The question is which of 12 crystals of space group P3m1 that contain oxygen has an elastic constant C12 of 33 GPa, to within 3 GPa. Candidates are calculated one after the other with SevenNet-0 in SevenNet 0.13.0. For each candidate, earlier calculations provide the formation energy. They are summarised below.

\begin{tabular}{lr}
\hline
candidate & formation energy (eV/atom) \\
\hline
LaLuO3 & -3.51 \\
La2LuY3O9 & -3.50 \\
MgZn2Cd3O6 & -1.41 \\
LaScO3 & -3.38 \\
GdScO3 & -3.44 \\
ZrHfTiPb3O9 & -2.46 \\
Mg4SiGeO8 & -2.55 \\
ZnSnO2 & -1.19 \\
LiGa2AgO4 & -1.42 \\
Mg4GeSnO8 & -2.21 \\
Zn3GeO4 & -1.29 \\
ZnCdO2 & -1.21 \\
\hline
\end{tabular}

For crystals of space group P3m1 that contain oxygen, the elastic constant C12 has mostly decreased as the formation energy increased in earlier results. The choice of the next candidate follows this pattern. The calculation begins with La2LuY3O9 and yields 138 GPa. Too high a value calls for a higher formation energy. The candidate ZnSnO2, with −1.19 eV/atom, is calculated next and gives 34 GPa. This is the crystal that was looked for. No further candidate needs to be examined.